At what strain along [100] under uniaxial stress does the volume per atom of Si2GeSn (Cm) reach 24.224 Å³, to within 0.006 Å³? We answer this with MACE-MPA-0 calculations in MACE 0.3.16. Since calculations could be done at -1, -0.5, 0, +0.5 and +1 % only, the question must be answered among these values.

The search opens with a run at −0.5 %, which gives 24.196 Å³. The value so far is too low. Since stretching a crystal usually gives it more volume, the next setting to try is 0 %, which gives 24.225 Å³. Since this is within the tolerance of the target value, the search is complete after two runs. Interpolation between the calculated points puts the setting for exactly 24.224 Å³ at about −0.017 %.